Starting from 12 crystals of space group P3m1, candidates were calculated one by one with LDA in GPAW to find one with a volume per atom of 21.54 Å³, within 0.60 Å³.

Known values of mean atomic mass for the candidates are listed below.

```
candidate,mean atomic mass (u)
SiGe2,57.8
Zn5HgTe6,107.8
BeCdSeS,58.1
ZnCu3S4,48.0
GaInP2,61.6
MgZnO2,30.4
WMoTe2Se2,115.5
Zr2Si4Ge3C3,45.7
Zn4SeS3,54.6
TiTa5Al2C4,87.9
InAuSb2,138.8
Cd2PCl,72.8
```

Earlier results for crystals of space group P3m1 showed that those with a higher mean atomic mass mostly had a larger volume per atom. This guided the choice of candidates.

The search began with GaInP2, whose volume per atom came out as 22.26 Å³.

Being too high, this pointed to a crystal with a lower mean atomic mass. The choice was SiGe2, with 57.8 u, and it gave 21.38 Å³.

This crystal satisfied the target within the tolerance, and no further candidates were checked.